Screening crystals of four elements for a target formation energy

Task: among 12 crystals of four elements, find one with a formation energy of -0.643 eV/atom ± 0.100 eV/atom. Each candidate is calculated separately with r2SCAN in VASP 6.6.1.

The volume per atom of each candidate is known from earlier calculations:

\begin{tabular}{lrr}
\hline
candidate & structure & volume per atom (Å³) \\
\hline
MgZnAl4O8 & F-43m & 9.418 \\
HfTiVN3 & P3m1 & 9.959 \\
Si3Ge4Sn3C2 & Pmm2 & 20.043 \\
Zn3Cd3Te4S2 & Pm & 28.429 \\
ZrHf4Ti3O4 & Cm & 14.209 \\
Ca6SiBiN2 & Fm-3m & 22.707 \\
Al3GaPN3 & Pm & 12.681 \\
CdPbAsP & P-4 & 28.500 \\
Zr2V2SeS7 & Cm & 21.369 \\
Pt2Sb2PCl & P2\_1 & 20.793 \\
MgZn2CdS4 & P3m1 & 21.724 \\
Zr2HfTiO8 & Cm & 13.512 \\
\hline
\end{tabular}

Guide for the choice: in earlier results for crystals of four elements, the formation energy was mostly higher where the volume per atom was larger.

Zr2V2SeS7 comes first and gives -1.329 eV/atom. The value falls short of the target, so the next candidate has a larger volume per atom. Ca6SiBiN2, at 22.707 Å³, gives -0.982 eV/atom. Too low, so next comes a crystal with a larger volume per atom: Zn3Cd3Te4S2, at 28.429 Å³. It gives -0.604 eV/atom. The crystal fits the target -0.643 eV/atom. The search is finished.